## A crystal of the required minimum optical phonon frequency among crystals of space group I4_1/a that contain oxygen

We searched among 11 crystals of space group I4_1/a that contain oxygen for one with a minimum optical phonon frequency of 92 cm⁻¹, within 3 cm⁻¹, calculating the minimum optical phonon frequency of one candidate at a time with PBEsol in Quantum ESPRESSO. The bulk modulus of each candidate was already known from earlier calculations and is listed below.

```json
[
  {"candidate": "NaIO4", "bulk modulus (GPa)": 30.6},
  {"candidate": "BaWO4", "bulk modulus (GPa)": 63.7},
  {"candidate": "CaSeO4", "bulk modulus (GPa)": 83.3},
  {"candidate": "CaTeO4", "bulk modulus (GPa)": 85.1},
  {"candidate": "WPbO4", "bulk modulus (GPa)": 75.3},
  {"candidate": "MoPbO4", "bulk modulus (GPa)": 75.1},
  {"candidate": "HfGeO4", "bulk modulus (GPa)": 233.1},
  {"candidate": "ZrSiO4", "bulk modulus (GPa)": 242.4},
  {"candidate": "SrMoO4", "bulk modulus (GPa)": 72.3},
  {"candidate": "BaMoO4", "bulk modulus (GPa)": 64.1},
  {"candidate": "InAsO4", "bulk modulus (GPa)": 155.8}
]
```

Among crystals of space group I4_1/a that contain oxygen, earlier results showed that the minimum optical phonon frequency was mostly higher where the bulk modulus was higher. The search followed this trend.

For the first candidate, NaIO4, the calculation gave 86 cm⁻¹. The last value fell short of the target, so BaWO4, with its higher bulk modulus of 63.7 GPa, was calculated next, giving 58 cm⁻¹. Contrary to the rule of thumb, the value for BaWO4 lay further from the target, which showed that bulk modulus alone did not decide the outcome. We continued. Since the value was below the target, the search moved to a higher bulk modulus with CaTeO4, at 85.1 GPa, which gave 90 cm⁻¹. This crystal met the target within the tolerance, and the search ended after three runs.